Target band gap: 2.38 eV, within 0.20 eV. Candidates: 11 crystals that contain barium. Calculated one by one, PBEsol, VASP 6.6.1.

Formation energy of the candidates, from earlier calculations:

| candidate | structure | formation energy (eV/atom) |
|---|---|---|
| Ba3Si6N2O12 | P-3 | -2.80 |
| BaMg2Hg3O6 | C2/m | -1.57 |
| BaSrMgTeO6 | F-43m | -2.43 |
| BaSrCeSnO6 | Pmmm | -2.74 |
| Ba2MnIn2O6 | I4/mmm | -1.91 |
| BaSrCd4Si4 | Cm | -0.20 |
| Ba2ZrHfAg4O8 | P-1 | -2.03 |
| BaSrTi2O6 | Pm | -3.25 |
| BaCaIrO4 | I4mm | -2.01 |
| K2BaMgP2O8 | P-3m1 | -2.68 |
| BaSr2Mn3O9 | P-3m1 | -2.33 |

For crystals that contain barium, a higher formation energy mostly goes with a smaller band gap. That is from earlier results. We use it to pick the next candidate.

First calculation, Ba3Si6N2O12: 4.65 eV.

The value is too high. With a higher formation energy of -1.91 eV/atom, Ba2MnIn2O6 is next and gives 0.00 eV.

Linear estimate: formation energy near -2.37 eV/atom. Nearest remaining candidate is BaSr2Mn3O9, at -2.33 eV/atom. Got 0.00 eV.

Under target, so lower formation energy next. Candidate K2BaMgP2O8, formation energy -2.68 eV/atom. Result: 5.41 eV.

From the last two results, a straight line points to a formation energy of about -2.48 eV/atom. Ran BaSrMgTeO6 (-2.43 eV/atom): 2.27 eV.

This is the crystal we were looking for. The search ends.